# Adjustment of share of Na replaced by K to reach a target density in Na3Sb (P6_3/mmc)

To establish the share of Na replaced by K that gives Na3Sb (P6_3/mmc) a density of 2.684 g/cm³, within 0.020 g/cm³, a series of PET-OMAD-S calculations is run in UPET 0.3.1. Calculations are available only at 0, 16.7, 66.7, 83.3 and 100 %.

A first calculation at 66.7 % yields 2.442 g/cm³.
This is below the target. As a single run does not show which direction to take, a second run is made at 83.3 %. It gives 2.409 g/cm³.
The previous step proved to be in the wrong direction. The next run is placed on the other side, at 16.7 %, and returns 2.670 g/cm³.
The value is thus close enough to the target of 2.684 g/cm³, and the search concludes.

For reference, all runs are collected in the table below in chronological order.

| share replaced (%) | density (g/cm³) |
|---|---|
| 66.7 | 2.442 |
| 83.3 | 2.409 |
| 16.7 | 2.670 |